The question is which biaxial strain in the (001) plane gives SrTiO3 (cubic perovskite) a minimum direct gap of 3.690 eV, allowing 0.010 eV. It is settled by G0W0@LDA calculations in ABINIT 10.8.3. Structural relaxation preceded these calculations and was done with PBEsol. Runs exist for 0, +1, +2 and +3 % only.

At 0 %, the starting point, the result is 3.761 eV.

Too high a value at the very first setting, which lies at one end of the range, leaves settings on one side only. Of these, +2 % is tried next and gives 3.627 eV.

Drawing a straight line through the two latest results puts the target near +1.1 %. At +1 %, the nearest setting, the result is 3.694 eV.

Here the result is close enough to 3.690 eV to fall within the tolerance, which ends the search.